Target: a transverse strain of -0.11 % (tolerance 0.01 %) for MoSe2 (R3m), adjusted through the strain along [0001] under uniaxial stress. Method: rev-vdW-DF2, VASP 6.6.1. Within this data set, the setting takes the values -2, -1, +1 and +2 % only.

A first run was made at -2 %. It gives 0.16 %.

It is known that a crystal that is stretched in one direction usually shrinks across it. As the value so far is too high, the next run used +1 % and yielded -0.06 %.

A straight line through the last two runs reaches the target at about +1.7 %. The nearest available setting is +2 %, which gives -0.12 %.

This meets the target within the tolerance, so the search terminates.